For LaCo3B4O12 (R32), the biaxial strain in the (0001) plane giving a mean nearest-neighbour distance of 1.5173 Å within 0.0009 Å is located with PBEsol calculations in GPAW. Computations were restricted to 0, +1, +2 and +3 %.

We start at 0 %, which gives 1.5003 Å. The result is too low. It is known that stretching a crystal usually moves its atoms apart, which points to +2 %. The run at +2 % gives 1.5117 Å. From a straight line through the last two results, the target lies at about +3.0 %. We run at +3 %, the nearest setting available, and obtain 1.5175 Å. With 1.5175 Å at +3 %, the target of 1.5173 Å is reached after three runs.